The task is to find, among 8 films that contain phosphorus, one with an electron affinity of 4.578 eV, give or take 0.040 eV. Each candidate is calculated in turn with HSE06 in VASP 6.6.1. The crystal structures were relaxed beforehand with PBEsol.

The following table shows the band gap of each candidate. These values come from earlier calculations.

```
candidate         crystal structure                    film  band gap (eV)
In2AsP(11-20)                   R3m                   6.3 Å           1.04
Al2InP3(010)                   Imm2                  11.9 Å           1.76
InP(10-10)                 wurtzite                   7.2 Å           1.92
Al4AsP3(010)                     Cm                   3.9 Å           2.90
Al4As3P(10-10)                    –  14 Å, P at the surface           2.27
BP(110)                 zinc blende                  11.2 Å           1.03
AlP(110)                zinc blende                   9.7 Å           1.67
Be5Sn5Sb6P4(110)                  –  11 Å, P at the surface           0.48
```

In earlier results for films that contain phosphorus, those with a larger band gap mostly had a smaller electron affinity. This rule shapes which candidate comes next. The first candidate is InP(10-10). Its electron affinity comes out at 3.642 eV. The result is too low. The next pick is Be5Sn5Sb6P4(110), with a smaller band gap of 0.48 eV. It returns 4.595 eV. That result is close enough to the target of 4.578 eV. The search ends with this crystal.